To identify which of 11 crystals that contain tantalum has a formation energy of -0.276 eV/atom within 0.030 eV/atom, we compute the formation energy of individual candidates sequentially with PET-OMat-S in UPET. The mean nearest-neighbour distance of each candidate, known from earlier calculations, is listed below.

| candidate | mean nearest-neighbour distance (Å) |
|---|---|
| TaCoNiSi (P4mm) | 2.456 |
| Ta2MoSi6 (Immm) | 2.650 |
| BaTaIr6Si4 (P6/mmm) | 2.549 |
| Ta4CN (P31m) | 2.172 |
| Ta2Al5Rh (P4/mmm) | 2.720 |
| Zr3Ta2CN4 (Amm2) | 2.267 |
| TaNiSi2Ge2 (F222) | 2.657 |
| TaVC2 (I4_1/amd) | 2.148 |
| ZrTa3Si2 (Fmm2) | 2.644 |
| TiTa3 (Fm-3m) | 2.858 |
| TaNbSe8 (P422) | 2.614 |

Among crystals that contain tantalum, previous calculations indicate that a larger mean nearest-neighbour distance generally accompanies a higher formation energy, and the selection is made accordingly.

The first candidate is ZrTa3Si2, with a calculated formation energy of -0.594 eV/atom. The result being too low, the search proceeds to TiTa3, whose mean nearest-neighbour distance of 2.858 Å is larger. It returns 0.051 eV/atom. The linear estimate based on the preceding two results gives a mean nearest-neighbour distance of roughly 2.750 Å. We therefore calculate Ta2Al5Rh (2.720 Å), the closest remaining candidate, and obtain -0.272 eV/atom. Accordingly, this is the crystal in question, and the search ends here.